Adjustment of biaxial strain in the (0001) plane to set the density of Al2AsP (P3m1)

Problem: find the biaxial strain in the (0001) plane at which the density of Al2AsP (P3m1) reaches 2.885 g/cm³ within 0.008 g/cm³. The density is calculated with PBE in Quantum ESPRESSO. Runs can be performed at 0, +1.2, +2.4 and +3.6 %, and at no other setting.

At 0 % the calculation yields 2.994 g/cm³. It is known that stretching a crystal usually lowers its density. With the present value too high, the next run uses +1.2 % and gives 2.940 g/cm³.

A straight line through the two most recent runs puts the target at roughly +2.4 %. The next run uses +2.4 %, the closest possible setting, and yields 2.886 g/cm³. With this result the target of 2.885 g/cm³ is reached within the tolerance, and the search stops.